Using LDA in SIESTA, we searched for the biaxial strain in the (0001) plane at which the minimum direct gap of Cs2Al2SO3 (R-3m) equalled 3.184 eV within 0.020 eV. We took the crystal structures as previously relaxed with PBE. Runs could be carried out only at -0.75, 0, +0.75 and +1.5 %, so the search was restricted to these settings.

The search started with a run at 0 %, which gave 3.287 eV. Too high, but one run alone did not reveal which way to move. A run at +1.5 % followed and gave 3.059 eV. According to a straight line through the two latest points, the target lay near +0.68 %. A run at +0.75 %, as close to this as possible, gave 3.173 eV. With the result inside the tolerance around the target of 3.184 eV, the search finished after three runs.